Which of 13 crystals that contain sodium has a band gap of 2.1 eV, within 0.2 eV? To answer this, the band gap is calculated for one candidate at a time with r2SCAN in the unnamed plane-wave code. Values of the mean nearest-neighbour distance for all candidates, obtained in earlier calculations, are collected in the table below.

| candidate | mean nearest-neighbour distance (Å) |
|---|---|
| K2Na2GeSe4 (Fddd) | 2.684 |
| Na3SbSe3S (R3m) | 2.595 |
| NaLiCu2O2 (Immm) | 1.918 |
| NaLiLa2Ti4O12 (I4/mmm) | 2.079 |
| Na2MoO4 (spinel) | 1.947 |
| Na2Nb2S3O3 (R3) | 2.161 |
| K2Na3Br5 (I4/mmm) | 2.985 |
| NaZnGe (P4/nmm) | 2.735 |
| NaIn2 (P6_3/mmc) | 3.049 |
| NaSn2As2 (C2/m) | 2.767 |
| K3Na3Bi2 (P-6m2) | 3.402 |
| Na3TaSe3S (R3m) | 2.527 |
| Na2Ga3 (I4/mmm) | 2.739 |

Earlier results for crystals that contain sodium show that those with a larger mean nearest-neighbour distance mostly have a smaller band gap. This trend, which holds for crystals that contain sodium, guides the choice of candidates. The search starts with Na2MoO4, which gives 4.9 eV. Since the result exceeds the target, K2Na2GeSe4 is chosen next for its larger mean nearest-neighbour distance of 2.684 Å. Its value is 2.0 eV. This is the crystal sought, as its value is close enough to 2.1 eV.